Choice of the share of Pt replaced by Au for a given density of Pt (fcc)

The aim is to find the share of Pt replaced by Au at which Pt (fcc) has a density of 21.482 g/cm³, to within 0.100 g/cm³. Calculations use EAM in LAMMPS. Only the settings 0, 12.5, 50, 75 and 100 % can be used.

First run: 50 %, giving 20.391 g/cm³. Too low. A second run at 12.5 % is needed to see the trend. It gives 21.218 g/cm³.

From a straight line through the last two points, the target lies at about 1 %. The run at 0 % gives 21.510 g/cm³. The result meets the target of 21.482 g/cm³ within the tolerance. The search ends after three runs.

All runs described above are listed here in order.

```
share replaced (%)	density (g/cm³)
50	20.391
12.5	21.218
0	21.510
```